**Strain along [111] under uniaxial stress as a control parameter for the density of GaN (zinc blende)**

The density of GaN (zinc blende) was calculated with GPAW at the r2SCAN+D3(BJ) level for several values of the strain along [111] under uniaxial stress, until a value of 5.930 g/cm³ was reached within 0.008 g/cm³. Only the settings -1.5, 0, +1.5 and +3 % could be sampled in the calculations.

A value of 5.882 g/cm³ resulted from the initial run at +3 %. The value obtained so far was too low. Since stretching a crystal usually lowers its density, the search moved to +1.5 %, which gave 5.935 g/cm³. With this value, the target is reproduced within the tolerance, and the search was terminated.